## Search for a maximum gap near the Fermi level target among aluminium-doped crystals

Which of the 11 aluminium-doped crystals has a maximum gap near the Fermi level of 1.92 eV, to within 0.10 eV? Calculations with r2SCAN in VASP 6.6.1 answer this, taking one candidate at a time.

Known distance to the site's neighbours of the candidates (earlier calculations):

```
candidate  crystal structure                      defect  mean distance to neighbours (Å)
Si4Ge                     Cm  Al-doped, cell of 30 atoms                             2.44
Ge2SnN4               P2_1/m  Al-doped, cell of 28 atoms                             1.86
SiN2                    Pa-3  Al-doped, cell of 24 atoms                             1.97
Pb5Se4S                 R-3m  Al-doped, cell of 30 atoms                             2.66
GeC              zinc blende  Al-doped, cell of 32 atoms                             2.00
C                    diamond  Al-doped, cell of 32 atoms                             1.81
SnSeS                     C2  Al-doped, cell of 24 atoms                             2.55
MgCdS2                  R-3m  Al-doped, cell of 28 atoms                             2.52
ZnCd2SeS2               Imm2  Al-doped, cell of 30 atoms                             2.35
HfNiSn          half-Heusler  Al-doped, cell of 24 atoms                             2.58
GeSnTeS                  R3m  Al-doped, cell of 28 atoms                             2.35
```

The choice is guided by earlier results for aluminium-doped crystals, in which a larger distance to the site's neighbours was mostly accompanied by a smaller maximum gap near the Fermi level.

Calculation begins with Al-doped GeSnTeS, which gives 0.28 eV. Since the value lies below the target, Al-doped GeC is chosen for its smaller distance to the site's neighbours of 2.00 Å. It yields 1.92 eV. The tolerance is met, and this crystal is the one looked for. The search took two runs.